The question addressed was which of 12 crystals of space group Pmn2_1 attains a minimum optical phonon frequency of 42 cm⁻¹, within 4 cm⁻¹. The minimum optical phonon frequency was calculated successively for single candidates, using r2SCAN with the unnamed plane-wave code. The table below gives the mean nearest-neighbour distance of each candidate, as obtained in earlier calculations.

```
candidate,mean nearest-neighbour distance (Å)
InHO2,1.43
ZrTiN,2.14
Ga2PN,2.06
In2PN,2.26
SiCN2,1.54
InAlN2,1.95
CsRbPb2I6,3.32
TiWN,2.07
Cu3PS4,2.16
Ga2AsP,2.38
ZnPbSe2,2.54
In2SbAs,2.69
```

The selection is guided by earlier results for crystals of space group Pmn2_1, in which a larger mean nearest-neighbour distance mostly went with a lower minimum optical phonon frequency. Ga2AsP was calculated first, yielding a minimum optical phonon frequency of 79 cm⁻¹. A result above the target was obtained, so In2SbAs was selected, having a larger mean nearest-neighbour distance of 2.69 Å. The calculation gave 40 cm⁻¹. This crystal meets the tolerance and is recorded as the result of the search, which required two runs.